We search 11 crystals that contain cobalt for a density of states near the Fermi level of 0.82 states/eV per atom, within 0.02 states/eV per atom, running PBE in VASP on a single candidate at each step. A relaxation with PBEsol precedes these calculations and supplies the crystal structures. Below, each candidate appears with its known mean atomic mass.

```
candidate,structure,mean atomic mass (u)
Fe2Co5,C2/m,58
CoNiCu,I4mm,60
Co3Cu2,C2/m,61
CoPd2RuGe2,P-6m2,86
AlCoAg,P3m1,65
ZrHfV4Co4,Cmmm,71
Al3CoCu3,Imm2,47
TiCoSi,P-62m,45
TiCo2IrSi4,Pm,59
CoRu,R-3m,80
CoNiPt2,Cm,127
```

The choice follows a trend in earlier results for crystals that contain cobalt: where the mean atomic mass is higher, the density of states near the Fermi level is mostly higher as well. The first candidate is CoRu, with a density of states near the Fermi level of 1.35 states/eV per atom. To bring the result down toward the target, we choose a lower mean atomic mass: TiCoSi with 45 u, giving 0.73 states/eV per atom. A linear estimate from the last two results points to a mean atomic mass near 50 u. The closest remaining candidate is Al3CoCu3, at 47 u, and it yields 0.39 states/eV per atom. For Al3CoCu3, the rule of thumb fails: the result moves away from the target. The mean atomic mass is therefore only a rough guide, and we keep searching. To bring the result up toward the target, we choose a higher mean atomic mass: ZrHfV4Co4 with 71 u, giving 0.82 states/eV per atom. This crystal is the one the search looks for, so the search ends here.